At which pressure does the lattice parameter a of ZnSO4 (F-43m) reach 7.752 Å, within 0.009 Å? Calculations with SevenNet-l3i5 in SevenNet answer this. Only the values 0, 1.5, 3, 4.5 and 6 GPa can be sampled in the calculations.

The first run, at 1.5 GPa, gives 7.798 Å. The value is too high at this point. We moved to 4.5 GPa, since pressure usually shortens the lattice parameters. The new value is 7.713 Å. A linear estimate from the last two runs puts the target near 3.1 GPa. The closest setting is 3 GPa. It gives 7.754 Å. This result lies close enough to the target of 7.752 Å. The search stops after three runs.